Matching a wanted formation energy within crystals of space group P-3m1

PBE calculations in the unnamed plane-wave code, one candidate at a time, seek a formation energy of -1.04 eV/atom (within 0.10 eV/atom) among 11 crystals of space group P-3m1.

The mean nearest-neighbour distance of each candidate is known from earlier calculations:

| candidate | mean nearest-neighbour distance (Å) |
|---|---|
| Li2ScAlO4 | 1.84 |
| Fe3Ni2Pd4Si3 | 2.44 |
| Al3Ag2 | 2.61 |
| PdPt2 | 2.79 |
| CuPtSn2 | 2.70 |
| CuAuPd2Sn2 | 2.75 |
| HfTaN2 | 2.26 |
| LuYAl2O6 | 1.94 |
| ScGaAu2Se4 | 2.48 |
| Eu4HgSnS6 | 2.90 |
| BaSr2MgGe2O8 | 1.95 |

In earlier results for crystals of space group P-3m1, the formation energy is mostly higher where the mean nearest-neighbour distance is larger. Candidates are chosen accordingly.

1. Starting with ScGaAu2Se4 gives -0.66 eV/atom.
2. The result is too high, so Fe3Ni2Pd4Si3 follows, with a smaller mean nearest-neighbour distance of 2.44 Å. It yields -0.26 eV/atom.
3. Contrary to the rule of thumb, the value for Fe3Ni2Pd4Si3 departs from the target. Other factors than mean nearest-neighbour distance matter, and the search goes on. To bring the value down, HfTaN2 with a smaller mean nearest-neighbour distance (2.26 Å) is calculated next: -1.05 eV/atom.

The value falls inside the tolerance, so the search stops with this crystal.